The aim is to find, among 9 crystals that contain germanium, one with a minimum direct gap of 6.37 eV, to within 0.20 eV. Candidates are calculated one after another with PBEsol, using VASP. For each candidate, the formation energy is already available from earlier work. The table lists them.

```
candidate   structure  formation energy (eV/atom)
ZnGeO2         Pmc2_1                       −1.32
SiGeO4           Pmmm                       −2.27
Si3GeO8            Cm                       −2.48
Ge5Te2Se2S         Cm                       −0.18
Li2GeF6          P321                       −2.77
ZrGeO4         P2_1/c                       −2.55
MgGeO2         Pmn2_1                       −1.75
PtGeF6           R-3m                       −1.51
Si3GeO8          Immm                       −2.55
```

To choose among the candidates, we use what earlier results show for crystals that contain germanium: a higher formation energy mostly comes with a smaller minimum direct gap.

We start with MgGeO2. Its minimum direct gap comes out as 1.17 eV.

That is below the target, so the next candidate has a lower formation energy: Li2GeF6, at −2.77 eV/atom. It gives 6.31 eV.

Since this lies within the tolerance, the search ends with this crystal.